The question is at which biaxial strain in the (010) plane the volume per atom of NaLiC2 (Imm2) reaches 15.599 Å³, within 0.050 Å³. This is answered by calculations with PBE+D4 in CP2K. Apart from 0, +1, +2 and +3 %, no settings are accessible to the runs.

Starting at 0 %, the result is 15.253 Å³. The value so far is too low. Since stretching a crystal usually gives it more volume, the next run uses +1 %, which gives 15.496 Å³. The change was in the right direction but too small, so the next run was made further on, at +2 %. This gives 15.733 Å³. Neither +1 % nor +2 % gives a result within tolerance, although the target of 15.599 Å³ lies between them and no setting exists in between. The nearer of the two is +1 %, at 15.496 Å³. Interpolating linearly, the target would be reached at about +1.4 %.